The aim here is to find the pressure at which ZnAlGaS4 (I-4) has a lattice parameter a of 5.2693 Å to within 0.0040 Å. We address this with r2SCAN in VASP. Runs are available at 0, 0.5, 1 and 2 GPa and at no other settings.

At 0 GPa, the starting point, the result is 5.3028 Å.

The value so far is too high. Since pressure usually shortens the lattice parameters, the next run moved to 1 GPa, which gave 5.2670 Å.

That result lies within the tolerance, and no further runs were needed. The search took two runs in total.